## A chosen defect formation energy sought among zirconium vacancies in crystals that contain silicon

Calculations with PBE in VASP 6.6.1 were used to find, among 10 zirconium vacancies in crystals that contain silicon, one whose defect formation energy is 2.27 eV, within 0.50 eV. One candidate was calculated at a time. The outward shift of the neighbours of each candidate is known from earlier calculations and is listed below.

```
candidate   crystal structure                                       defect  mean outward shift of neighbours (Å)
ZrSiO4                 I4_1/a                 Zr vacancy, cell of 23 atoms                                   0.1
ZrTiSi2                Pmc2_1                 Zr vacancy, cell of 31 atoms                                  −0.1
ZrTiSi4                  F222                 Zr vacancy, cell of 35 atoms                                  −0.1
ZrTa2Si6                 C222                 Zr vacancy, cell of 35 atoms                                  −0.1
Zr2TiPtSi4                 Pm  Zr vacancy (14-fold site), cell of 31 atoms                                   0.0
ZrTiPt2Si4                 Pm                 Zr vacancy, cell of 31 atoms                                  −0.2
ZrTi3Si4                   Pm                 Zr vacancy, cell of 31 atoms                                  −0.1
Zr2SiGeO8                 I-4   Zr vacancy (site 2 of 2), cell of 23 atoms                                   0.1
ZrPtSi                   Pnma                 Zr vacancy, cell of 23 atoms                                   0.0
ZrSi                     Cmcm                 Zr vacancy, cell of 23 atoms                                  −0.1
```

For zirconium vacancies in crystals that contain silicon, a larger outward shift of the neighbours has been found in earlier results to go mostly with a higher defect formation energy. The choice was guided by this.

The search was started with the Zr vacancy in ZrTiSi2, which gave 3.54 eV.

To bring the result down, the Zr vacancy in ZrTiPt2Si4 was taken next, as its outward shift of the neighbours of −0.2 Å is smaller. It gave 2.33 eV.

The target of 2.27 eV is met within the tolerance, so this crystal is the one that was sought.